Search over biaxial strain in the (0001) plane for a set band gap of Mo2Te3Se (P3m1)

The question is which biaxial strain in the (0001) plane brings the band gap of Mo2Te3Se (P3m1) to 0.394 eV, within 0.006 eV. Calculations with PBE in PySCF 2.15.1 answer it. The geometries are PBE+D3(BJ)-relaxed. The available settings are -1.5, -0.75, 0, +0.75 and +1.5 %. No others can be run.

The search starts at +0.75 %. The result is 0.421 eV.

Too high. A probe at −0.75 % is needed to find the direction. It yields 0.476 eV.

The linear estimate from the last two runs is about +1.49 %. The closest setting on offer is +1.5 %. The result is 0.393 eV.

This is within the tolerance. The search ends.

The table lists every run described above, in the order made.

| strain (%) | band gap (eV) |
|---|---|
| 0.75 | 0.421 |
| −0.75 | 0.476 |
| 1.5 | 0.393 |